Runs with PET-OMAD-S+D3(BJ) in UPET 0.3.1 are used to find the pressure that brings the lattice parameter a of ZrTiO4 (I4_1md) to 6.600 Å, within 0.007 Å. Calculations are available only at 0, 3, 6, 9 and 12 GPa.

The search starts at 0 GPa, which gives 6.638 Å.

So far the result is too high, and pressure usually shortens the lattice parameters. The search therefore continues with 3 GPa, giving 6.600 Å. That is close enough to 6.600 Å. The search needed two runs in all.